## Matching a target lattice parameter a among crystals of space group Fmm2 that contain phosphorus

The search looked for a lattice parameter a of 8.3055 Å, within 0.0800 Å, among 12 crystals of space group Fmm2 that contain phosphorus. Each candidate was calculated in turn in UPET at the PET-OMat-S level.

Each candidate's mean atomic mass had been known before the search and is given here.

| candidate | mean atomic mass (u) |
|---|---|
| In2B2SbP3 | 58.24 |
| Al2Ga2P3N | 37.54 |
| Al2Ga2PN3 | 33.30 |
| Ga4In4SbAs5P2 | 81.03 |
| Al2B2SbP3 | 36.28 |
| AlGa3Sb2P2 | 67.70 |
| AlGaAsP | 50.65 |
| Al6Ag2AsP3Te4 | 65.99 |
| Ga4In4Sb5AsP2 | 92.74 |
| Mg6SbAs2P | 44.84 |
| In8AsP7 | 75.64 |
| CuPd5As2P2 | 80.74 |

Earlier results for crystals of space group Fmm2 that contain phosphorus showed that those with a higher mean atomic mass mostly had a larger lattice parameter a, and this guided the choice of candidates. The first candidate was Ga4In4Sb5AsP2, whose lattice parameter a came out as 8.7224 Å. The value lay above the target, so Ga4In4SbAs5P2, with a lower mean atomic mass (81.03 u), followed. It gave 8.4216 Å. From the last two results, a straight line gave a mean atomic mass of about 76.51 u for the target. In8AsP7, at 75.64 u, was the nearest remaining crystal and gave 8.4658 Å. Contrary to the rule of thumb, In8AsP7 gave a value further from the target. The mean atomic mass alone did not decide the outcome. Since the value exceeded the target, the next candidate was AlGa3Sb2P2, with a lower mean atomic mass of 67.70 u. Its result was 8.2764 Å. With this result the crystal sought was found, and no further candidates were calculated.